# Picking a candidate from crystals that contain nickel by Debye temperature

Among 11 crystals that contain nickel, we want one whose Debye temperature is 388 K, within 10 K. The Debye temperature is calculated for each candidate in turn, with PBEsol in SIESTA. We already have the mean atomic mass for all candidates, as shown in the table.

| candidate | mean atomic mass (u) |
|---|---|
| AlNi (CsCl type) | 43 |
| NiAg5Sn2 (Pmm2) | 104 |
| NiCu2PbS4 (I-4) | 65 |
| NiAuSn8 (C222) | 121 |
| Al3Ni (Cu3Au type) | 35 |
| NiCu6Pt (P4/mmm) | 79 |
| TiNiSi (half-Heusler) | 45 |
| ZnNi2Pb (Heusler) | 97 |
| SrNiF6 (R-3m) | 33 |
| Cd3Ni (Cu3Au type) | 99 |
| InNiSn (half-Heusler) | 97 |

For crystals that contain nickel, earlier results point to a trend: as the mean atomic mass goes up, the Debye temperature mostly goes down. So a higher mean atomic mass suggests a lower Debye temperature, and we pick accordingly.

The first candidate is NiCu2PbS4, and its Debye temperature comes out at 206 K. Since the value is too low, we try SrNiF6, which has a lower mean atomic mass of 33 u. Result: 391 K. That matches the target of 388 K, and the search ends with this crystal.